Target: a volume per atom of 13.767 Å³ ± 0.010 Å³ for SiO2 (P6_422). Setting varied: biaxial strain in the (0001) plane. Method: PET-OMAD-S in UPET 0.3.1. Runs are available only at -2.4, -1.6, -0.8 and 0 %.

At 0 %, the starting point, the result is 13.856 Å³. The current value is too high, and stretching a crystal usually gives it more volume. This points to -0.8 % as the next setting. It gives 13.764 Å³. The value falls inside the tolerance, and the search ends here. Between the runs, the interpolated setting for exactly 13.767 Å³ is about -0.774 %.